# Progress on a search of crystals that contain zinc by band gap

We are looking for a crystal among 12 crystals that contain zinc whose band gap is 1.03 eV, to within 0.10 eV. Each candidate is calculated with GLLB-SC in GPAW 26.7.0, one after the other. The crystal structures were relaxed beforehand with LDA, a different method from the one used for these values.

For each candidate we already know the mean atomic mass, as shown below.

```
candidate         mean atomic mass (u)
ZnCdHgS3 (Imm2)                     79
ZnAg2GeS4 (I-4)                     60
Zn2GeSnO6 (R3)                      42
ZnO (wurtzite)                      41
Zn4SeS3 (P3m1)                      55
Zn5Hg3S8 (Pm)                       74
ZnCd3TeSe2S (Cm)                    90
Zn5CdTe6 (C222)                    100
Zn3CdS4 (P-43m)                     55
MgZnSe2 (R3m)                       62
MgZnO2 (P3m1)                       30
Zn5Cd3S8 (Pm)                       58
```

For crystals that contain zinc, previous results suggest that the mean atomic mass and the band gap tend to move in opposite directions: a higher mean atomic mass mostly means a smaller band gap. The search makes use of this. A first run for Zn2GeSnO6 yields 4.10 eV. Since the value is too high, we picked ZnCd3TeSe2S, which has a higher mean atomic mass of 90 u. The result is 1.55 eV. A straight line through the last two results puts the target at a mean atomic mass of about 100 u. Of the remaining candidates, Zn5CdTe6 (100 u) comes nearest, and it gives 0.98 eV. This crystal meets the target within the tolerance, so no further candidates were needed after three runs.